For SrPbP (P-6m2), we search for the pressure that gives a lattice parameter c of 4.12 Å within 0.02 Å. The calculations use PBE in VASP 6.6.1. The available settings are 0, 2, 4 and 6 GPa, and no others.

Our first run uses 0 GPa and returns 4.35 Å. The current result is too high. It is known that pressure usually shortens the lattice parameters. The search accordingly steps to 2 GPa, where the value becomes 4.23 Å. A straight line through the two latest results crosses the target near 3.8 GPa. We therefore calculate at 4 GPa, the nearest setting, and get 4.12 Å. This is close enough to the target of 4.12 Å, which ends the search after three runs.